**Screening crystals that contain silicon by maximum zone-centre phonon frequency without LO shift**

Target: a maximum zone-centre phonon frequency without LO shift of 613 cm⁻¹, within 30 cm⁻¹, among 14 crystals that contain silicon. Candidates were calculated one by one with r2SCAN in the unnamed code. Previous calculations provide the volume per atom for every candidate, listed below.

```
candidate	volume per atom (Å³)
GaAuSiSe4 (I-4)	25.0
SiS2 (I-42d)	22.4
Ca2SiO4 (I4/mmm)	10.6
Be2Si (antifluorite)	12.3
Ga2SiGeO7 (Cm)	11.0
SnSiO4 (P2)	13.9
GaAgSiSe4 (I-4)	25.5
Al2Ga2SiO8 (C2/m)	10.1
ZrTiSi2 (Pmn2_1)	16.2
Ba2TiSiO6 (Fm-3m)	11.7
MoSi2 (Cmcm)	13.6
La2MgSiO6 (R-3)	11.1
MoSiC2 (P6_3mc)	11.6
W2MoSi6 (C222)	13.3
```

Earlier results for crystals that contain silicon suggest that the maximum zone-centre phonon frequency without LO shift is mostly lower where the volume per atom is larger, and the search uses this as a guide.

1. We began with Be2Si, which gives 453 cm⁻¹.
2. Too low. A smaller volume per atom should help, so Al2Ga2SiO8 (10.1 Å³) comes next, giving 931 cm⁻¹.
3. From the last two runs, a linear estimate points to a volume per atom of about 11.6 Å³. MoSiC2, with 11.6 Å³, is closest among the rest and yields 780 cm⁻¹.
4. The value is too high, so the next candidate, Ba2TiSiO6, has a larger volume per atom (11.7 Å³). It yields 713 cm⁻¹.

The search ends without a match. Judging by the results so far and the rule that guided the search, the crystal sought should have a volume per atom between 11.7 Å³ and 12.3 Å³, but none of the untried candidates falls within that range. The closest result was that of Ba2TiSiO6, at 713 cm⁻¹.